Among 10 crystals that contain germanium, we look for one with a band gap of 4.18 eV ± 0.20 eV. Candidates are calculated one by one with rSCAN in VASP.

From earlier calculations, the candidates have the following mean nearest-neighbour distances:

```
candidate          structure  mean nearest-neighbour distance (Å)
Si5Ge3SnC3              P3m1                                 2.12
CaGeS2                  R-3m                                 2.77
Mg2Ge3                  C2/m                                 2.87
NbW2Si4Ge2              Fmm2                                 2.64
GeSnO3      cubic perovskite                                 2.17
GeO2                  P3_121                                 1.74
V2GeC               P6_3/mmc                                 2.18
Si3GeO8                 Cmmm                                 1.78
MgGeCS                  Pmm2                                 2.10
Si7Ge                   Pmm2                                 2.36
```

In earlier results on crystals that contain germanium, the band gap was mostly smaller for those with a larger mean nearest-neighbour distance. This trend guides the choice.

The search starts with MgGeCS, which yields 0.78 eV. The result lies below the target. A crystal with a smaller mean nearest-neighbour distance comes next, GeO2 (1.74 Å), and gives 4.11 eV. With this result, the crystal fits the target of 4.18 eV, and no further candidates are needed. The search took two runs.